Goal: a minimum direct gap of 4.755 eV, within 0.200 eV, among 15 crystals that contain germanium. Candidates are run singly with LDA in VASP. The calculations used structures previously relaxed with PBEsol.

Known mean atomic mass for all candidates is listed below.

```
candidate,mean atomic mass (u)
Si2GeO6 (C2),25.0
Si3Ge3N8 (Pm),29.6
Sc2GeTe2Se2 (Imm2),82.2
SiGe2 (P3m1),57.8
SiGe (P3m1),50.4
Hf3GeO8 (C2),61.3
SiGe (C2/m),50.4
In2Ge2O7 (C2/m),44.3
Si2GeN4 (P2_1/m),26.4
Si3Ge (Pmm2),39.2
Si2Ge (C2/m),42.9
GeSn6C5 (R3),70.4
Zr2HfGeO8 (Amm2),46.8
Ti2GeSnO8 (Immm),34.6
Ca2TiGeN4 (I-4),32.1
```

Among crystals that contain germanium, a higher mean atomic mass has mostly gone with a smaller minimum direct gap in earlier results. The search uses this to choose candidates.

Candidate one, Si2GeN4, yields 3.767 eV. The value is too low. Si2GeO6, whose mean atomic mass is lower at 25.0 u, gives 4.737 eV. The result lies within the tolerance, so the search stops at this crystal.